**Biaxial strain in the (001) plane required for a target minimum direct gap in KLaSn2O6 (P4/mmm)**

The aim is the biaxial strain in the (001) plane at which KLaSn2O6 (P4/mmm) has a minimum direct gap of 1.758 eV, within 0.020 eV. Runs with PBEsol in Quantum ESPRESSO are used to find it. Runs are available only at 0, +0.8, +1.6 and +2.4 %.

The first run, at 0 %, gives 1.931 eV. The starting setting lay at the limit of the range, and its value exceeded the target. All remaining candidates lay on one side of it. +0.8 % was tried next and gave 1.820 eV. A linear estimate points to roughly +1.25 %, so the next run is at the nearest setting, +1.6 %. It gives 1.708 eV. Between the adjacent settings +0.8 % and +1.6 %, the result passes the target of 1.758 eV. Both values miss the tolerance. The best available is +1.6 %, giving 1.708 eV. Interpolating linearly, the target would be reached at about +1.24 %.